Which of 13 single layers has an electron affinity of 5.527 eV, within 0.080 eV? The electron affinity was calculated for one candidate at a time with LDA in GPAW. Before these calculations, all structures were relaxed with r2SCAN. For each candidate, the band gap has already been calculated. These values are collected below.

\begin{tabular}{lr}
\hline
candidate & band gap (eV) \\
\hline
WMoS4 & 1.7 \\
GeSnSe4 & 0.2 \\
VReS4 & 1.0 \\
ZrSnS4 & 0.2 \\
VReTe4 & 0.6 \\
GaTe & 1.4 \\
SnSeS & 0.9 \\
ZrHfSn2Se8 & 0.5 \\
VReSe4 & 1.0 \\
SnO & 3.0 \\
Bi2Sb2Te4SeS & 0.6 \\
Pt3Te4S2 & 0.4 \\
Ga3TeSe2 & 1.5 \\
\hline
\end{tabular}

Within single layers, the band gap and the electron affinity have mostly moved in opposite directions in earlier results, those with a larger band gap having a smaller electron affinity. The next candidate is chosen accordingly.

A first calculation on WMoS4 yields 4.424 eV. As the result falls short of the target, the search moves to a smaller band gap. The next candidate, SnSeS (0.9 eV), yields 5.529 eV. The result falls within the tolerance, so this crystal is the one that was looked for, and the search ends after two runs.